**What biaxial strain in the (001) plane gives MgTaNbO6 (P4_2nm) the volume per atom we want?**

We want the biaxial strain in the (001) plane at which MgTaNbO6 (P4_2nm) has a volume per atom of 11.60 Å³, to within 0.02 Å³, and we find it with PBEsol calculations in CP2K 2026.2. The possible settings are 0, +0.75, +1.5 and +2.25 %. Runs at other values are not an option.

A first calculation at 0 % yields 11.48 Å³. The value so far is too low. Since stretching a crystal usually gives it more volume, the next setting to try is +1.5 %, which gives 11.73 Å³.

Drawing a straight line through the last two results puts the target near +0.72 %. We take +0.75 %, the closest setting on offer, and get 11.60 Å³. This is close enough to the target of 11.60 Å³, and the search stops.